My question here is simple: what pressure brings the volume per atom of TaNbN2 (Pmm2) to 10.480 Å³, give or take 0.009 Å³? To find out, I ran PBEsol calculations in VASP. Only the following settings could be computed: 0, 1.5, 3 and 6 GPa.

The first calculation, at 0 GPa, comes out at 10.652 Å³.

So far the value was too high. It is well established that pressure lowers the volume per atom, so the next setting to try was 1.5 GPa, and it gave 10.607 Å³.

A straight line through the last two runs reaches the target at about 5.7 GPa. The nearest setting available is 6 GPa, and it gives 10.477 Å³.

This is within the tolerance, so the search is over.